A crystal is sought among 13 crystals that contain mercury whose maximum zone-centre phonon frequency without LO shift lies within 7.00 cm⁻¹ of 246.29 cm⁻¹. The candidates are calculated in turn with PBEsol, run in the unnamed code. For each candidate, the table lists the volume per atom obtained in earlier calculations.

| candidate | volume per atom (Å³) |
|---|---|
| Cu2HgGeS4 (I-42m) | 19.46 |
| Cu2HgSnTe4 (I-42m) | 29.47 |
| Cs2HgGeCl6 (Amm2) | 29.34 |
| ZnCd2Hg2S5 (Cm) | 23.72 |
| Mg2CdHgTe4 (P3m1) | 33.88 |
| Hg6Se5S (R3) | 28.24 |
| Au2HgSiSe4 (I-42m) | 24.94 |
| Mg2Hg2TeSe3 (R3m) | 29.08 |
| Zn2Hg2SeS3 (P3m1) | 22.98 |
| MgHgTe2 (P3m1) | 33.96 |
| Hg2TeSe (P3m1) | 31.67 |
| MgHg2S3 (Imm2) | 24.33 |
| HgO (R3m) | 17.20 |

For crystals that contain mercury, earlier results suggest that a larger volume per atom usually comes with a lower maximum zone-centre phonon frequency without LO shift, so the choice follows that trend.

For MgHg2S3, chosen first, the result is 344.06 cm⁻¹. A candidate with a larger volume per atom should bring the value down. The next one is Hg2TeSe, whose volume per atom is 31.67 Å³, and it gives 160.56 cm⁻¹. A linear estimate places the target near a volume per atom of 28.24 Å³. The next candidate is Hg6Se5S (28.24 Å³), the closest of those remaining, with a result of 241.78 cm⁻¹. Since this value is within the tolerance of the target, the crystal is the one sought, found after three runs.